I wanted to find the biaxial strain in the (0001) plane at which the density of PdTe2 (CdI2 type) reaches 8.492 g/cm³, within 0.006 g/cm³, using PET-OMAD-S calculations in UPET. I can only run calculations at the following settings: -3, -2, -1 and 0 %.

I began with a run at 0 %, which gave 8.427 g/cm³.

So far the result is too low. It is known that stretching a crystal usually lowers its density. On that basis I continued with -1 %, which gave 8.490 g/cm³. The result lies within the tolerance of the target, so no further runs are needed.